Which of 9 crystals of two elements has a density of 3.63 g/cm³, to within 0.30 g/cm³? The density is obtained candidate by candidate from PBEsol calculations in VASP 6.6.1. The candidates and their previously known mean atomic mass are as follows.

| candidate | structure | mean atomic mass (u) |
|---|---|---|
| SnO2 | P6_222 | 50.24 |
| RbN3 | R-3m | 31.87 |
| HfSi2 | Cmcm | 78.22 |
| GdN | NiAs type | 85.63 |
| LiC | zinc blende | 9.48 |
| Ge3Sn2 | Cm | 91.06 |
| CoRu7 | Cmmm | 95.80 |
| InPb2 | I4/mmm | 176.41 |
| WO3 | P4/ncc | 57.96 |

The choice of candidates rests on a trend seen in earlier results for crystals of two elements, where a higher mean atomic mass mostly comes with a higher density.

For the first candidate, WO3, the calculation gives 7.07 g/cm³.

This is too high, so a crystal with a lower mean atomic mass is taken next: RbN3, whose mean atomic mass is 31.87 u. It gives 2.29 g/cm³.

By a linear estimate, the target corresponds to a mean atomic mass of about 39.18 u. SnO2, whose mean atomic mass of 50.24 u is nearest among the remaining candidates, yields 3.68 g/cm³.

With its result inside the tolerance, this crystal is the one sought, and no further candidates are examined.